Al8SbAs7 (Pm) and biaxial strain in the (001) plane: a step-by-step search for a wanted volume per atom

This search asks which biaxial strain in the (001) plane gives Al8SbAs7 (Pm) a volume per atom of 23.80 Å³, with a tolerance of 0.06 Å³. The answer comes from a series of calculations with PBEsol in VASP. Only -1, 0, +1 and +2 % are available as settings for the runs, and any answer must be chosen from among them.

Our first calculation, at −1 %, yields 23.37 Å³.

Since the result so far is too low and since stretching a crystal usually gives it more volume, the sensible next step is 0 %. Running it gives 23.64 Å³.

A straight line through the last two runs reaches the target at about +0.6 %. The nearest setting available is +1 %, and it gives 23.92 Å³.

The search stops at this point because the target 23.80 Å³ falls between the results of the neighbouring settings 0 % and +1 %, and both lie outside the tolerance. The closer one is +1 %, giving 23.92 Å³. Interpolating along a straight line between the two results places the target at about +0.6 %.